# Finding a target substitution energy among indium-doped crystals

Among 15 indium-doped crystals, the search looks for one with a substitution energy of 0.9 eV (within 0.2 eV). Each candidate is calculated separately with PBEsol in VASP. The following table collects the change in volume per atom of the candidates, as found in earlier calculations.

| candidate | crystal structure | defect | change in volume (%) |
|---|---|---|---|
| WN | P6_3mc | In-doped, cell of 32 atoms | 1.48 |
| Si5Sn | P3m1 | In-doped, cell of 24 atoms | −0.39 |
| MgScGaO4 | R3m | In-doped, cell of 28 atoms | 3.53 |
| SiGe2Sn | R3m | In-doped, cell of 28 atoms | −0.35 |
| ZnAl2O4 | spinel | In-doped, cell of 28 atoms | 4.09 |
| MgZnO2 | P4/mmm | In-doped, cell of 32 atoms | 4.01 |
| Hf8Al3Ge | P422 | In-doped, cell of 24 atoms | 1.34 |
| Ba2LaTaCu2O8 | P4/mmm | In-doped, cell of 28 atoms | 2.99 |
| Ga3Sb2As | Imm2 | In-doped, cell of 30 atoms | 1.41 |
| AlBN2 | P-4m2 | In-doped, cell of 32 atoms | 2.85 |
| TlMo3Se3 | P6_3/m | In-doped, cell of 28 atoms | −0.62 |
| ZnBe3SeO3 | Pm | In-doped, cell of 32 atoms | 3.49 |
| Co4Si3Ge | R3 | In-doped, cell of 32 atoms | 2.04 |
| MgSnSb2 | R3m | In-doped, cell of 28 atoms | −0.05 |
| BN | zinc blende | In-doped, cell of 54 atoms | 5.18 |

The choice of candidates is guided by earlier results for indium-doped crystals. In these, a larger change in volume per atom has mostly come with a higher substitution energy.

First, In-doped SiGe2Sn is calculated. Its substitution energy is 0.3 eV.

Too low, so the next choice is In-doped MgSnSb2, whose change in volume per atom is larger (−0.05 %). The result is 0.0 eV.

The result for In-doped MgSnSb2 moved away from the target, against the rule of thumb. So the change in volume per atom is not all that counts, and the search continues. To bring the result up, the search picks a crystal with a larger change in volume per atom: In-doped Hf8Al3Ge (1.34 %). It gives 0.8 eV.

It matches the target of 0.9 eV, so the search ends here.